**Tuning the band gap of BN (single layer) by share of B replaced by Al**

Exercise: at which share of B replaced by Al does the band gap of BN (single layer) reach 4.625 eV, within 0.090 eV? Calculations with PBE in VASP answer this. The available settings are limited to 0, 33.3, 66.7 and 100 %.

Run 1, at 100 %, gives 2.904 eV. An end setting was used first and its value is too low. Only one side is left to search, and 66.7 % comes next, with 3.228 eV. Right direction, but not far enough. Going on to 33.3 % gives 3.805 eV. The last step went the right way but not far enough, so the next run is at 0 %, further on. It gives 4.661 eV. This matches 4.625 eV within the tolerance, which ends the search.